We seek the pressure at which AlN (wurtzite) has a density of 3.388 g/cm³, to within 0.007 g/cm³, and determine it with MEAM calculations in LAMMPS. Calculations are available only at the following settings: 0, 3, 6, 9 and 12 GPa.

Starting at 0 GPa, we find 3.260 g/cm³. It helps here to recall that pressure raises the density. The value obtained so far is too low, so the next run uses 6 GPa, on the side this indicates, and yields 3.339 g/cm³.

By a linear estimate from the two latest runs the target lies at about 9.7 GPa, so the next run is made at 9 GPa, the nearest setting available. It gives 3.375 g/cm³. This is closer, but not yet close enough. Going further in the same direction, to 12 GPa, we obtain 3.411 g/cm³. Between the results for 9 GPa and 12 GPa, which are neighbours among the available settings, lies the target of 3.388 g/cm³. Neither result falls within the tolerance, so no setting satisfies the search. The nearer is 9 GPa, giving 3.375 g/cm³, and a straight line between the two results would reach the target at about 10.1 GPa.